The ionisation energy of films that contain bromine: a screening for a specified value

From a set of 10 films that contain bromine, a crystal with an ionisation energy of 6.7 eV, within 0.1 eV, is to be found. For this, r2SCAN calculations in VASP 6.6.1 are carried out on one candidate after another. The geometries were not optimized with the present method. They had been relaxed with PBEsol in advance.

Values of the band gap from earlier calculations are available for all candidates and are collected below.

| candidate | crystal structure | film | band gap (eV) |
|---|---|---|---|
| K2BrCl(11-20) | R-3m | 9.0 Å | 4.85 |
| CsBr(001) | rock salt | 14.4 Å | 4.96 |
| Li3Al3Br2F10(110) | – | 9 Å, Br at the surface | 5.28 |
| Sr2Ca2H7Br(010) | – | 14 Å, Br at the surface | 3.59 |
| In2IBr(110) | Amm2 | 9.8 Å | 1.57 |
| NaBr(001) | rock salt | 11.8 Å | 5.12 |
| CaBrCl(111) | – | 8 Å, Br at the surface | 5.51 |
| SrCaPBr(110) | – | 9 Å, Ca at the surface | 0.89 |
| InBr(010) | Cmcm | 6.0 Å | 2.69 |
| Sc2BiBrO4(101) | P4/mmm | 10.8 Å | 3.01 |

Earlier results for films that contain bromine show that those with a larger band gap mostly have a higher ionisation energy. This guides the choice of candidates. For Li3Al3Br2F10(110), the first candidate, the result is 7.7 eV. Since the value exceeds the target, the next candidate should have a smaller band gap. The calculation for Sr2Ca2H7Br(010), whose band gap is 3.59 eV, gives 6.1 eV. As the value is too low, a candidate with a larger band gap is selected, namely K2BrCl(11-20), with 4.85 eV. Its result is 6.0 eV. With K2BrCl(11-20), the search moved away from the target rather than toward it, in contradiction to the rule of thumb. Evidently more than the band gap is involved. The search is carried on from here. Because the result lies below the target, the choice falls on a crystal with a larger band gap, namely NaBr(001) (5.12 eV). The calculated value is 6.7 eV. This lies within the tolerance, and the crystal is accordingly the one being looked for.